The question here is which biaxial strain in the (11-20) plane gives LuYO3 (R32) a mean nearest-neighbour distance of 2.1976 Å, within 0.0010 Å. It is answered by a series of SevenNet-0 calculations in SevenNet 0.13.0. Calculations are available only at the settings -2, -1, 0, +1 and +2 %.

Starting at +2 %, the calculation produces 2.2226 Å. The value so far is too high. Since stretching a crystal usually moves its atoms apart, the next run used 0 %, which gave 2.2193 Å. The last step went in the right direction but not far enough, so the next run is made further on, at −2 %. It gives 2.1979 Å. The result falls within the tolerance, which ends the search after three runs.

For reference, the runs described above are given below in the order in which they were made.

```
strain (%)  mean nearest-neighbour distance (Å)
2                                        2.2226
0                                        2.2193
−2                                       2.1979
```